A Debye temperature of 204.41 K, within 10.00 K, is the target for a search among 11 crystals of space group P4/mmm. Each candidate is calculated in turn with MACE-MPA-0 in MACE 0.3.16. The table below lists the mean nearest-neighbour distance of each candidate, taken from earlier calculations.

| candidate | mean nearest-neighbour distance (Å) |
|---|---|
| Sr2ZrRuO6 | 2.1818 |
| FeSn2 | 2.7532 |
| Sr3Hf2NbO9 | 2.2266 |
| Fe8Co7Ni | 2.4700 |
| Sc2PI3 | 2.8367 |
| AuPd | 2.8455 |
| NiIrSn4 | 2.7358 |
| NaLaZr2O6 | 2.2393 |
| KLaTiRuO6 | 2.1315 |
| CaMgHf2P4 | 2.6609 |
| Y3Zn2Ag | 3.1085 |

The choice is guided by earlier results for crystals of space group P4/mmm, in which a larger mean nearest-neighbour distance mostly came with a lower Debye temperature.

The Debye temperature of KLaTiRuO6, taken first, comes out as 518.52 K.

With the result too high, AuPd is calculated next, as its mean nearest-neighbour distance of 2.8455 Å is larger. The value obtained is 207.49 K.

The search is concluded after two runs. The candidate AuPd gives 207.49 K, which meets the target of 204.41 K.